Screening crystals of four elements by shear modulus

We search 12 crystals of four elements for a shear modulus of 29.70 GPa. The tolerance is 3.00 GPa. Candidates are calculated one at a time with PET-OMat-S in UPET.

Previous calculations already give one property for each candidate. That property is the mean nearest-neighbour distance. The table shows it.

\begin{tabular}{lrr}
\hline
candidate & structure & mean nearest-neighbour distance (Å) \\
\hline
Fe8Si6GeSn & R3 & 2.3158 \\
ScAlCdAu & F-43m & 2.9168 \\
MgMn6InC2 & Fm-3m & 2.1164 \\
MgCdHgS3 & P3m1 & 2.5242 \\
Fe8Te6SeS & Amm2 & 2.4182 \\
AlGaSbAs & P3m1 & 2.5569 \\
Al2Ga2Sb3P & Cmm2 & 2.5389 \\
Na12Zn2SeS7 & P3m1 & 2.6302 \\
NiCuAg2Sn2 & Immm & 2.6917 \\
Nb3Co3Si2Ge & P-6 & 2.4601 \\
Li2IrOsO6 & R3 & 1.9340 \\
Sc6TlSnB2 & Fm-3m & 2.5292 \\
\hline
\end{tabular}

Earlier results on crystals of four elements help here. Where the mean nearest-neighbour distance is larger, the shear modulus is mostly lower. The next candidate is chosen on this basis. We start with Nb3Co3Si2Ge. The result is 90.81 GPa. Too high. The next choice is ScAlCdAu, whose mean nearest-neighbour distance is larger, at 2.9168 Å. Its result is 18.80 GPa. Too low. The next choice is NiCuAg2Sn2, whose mean nearest-neighbour distance is smaller, at 2.6917 Å. Its result is 15.44 GPa. The rule of thumb does not hold for NiCuAg2Sn2. Its result moved away from the target. Clearly, the mean nearest-neighbour distance is not the only factor. We are below the target. We pick a crystal with a smaller mean nearest-neighbour distance. That is AlGaSbAs, with 2.5569 Å, and it gives 31.84 GPa. This is the crystal we were looking for. Its result matches the target, 29.70 GPa.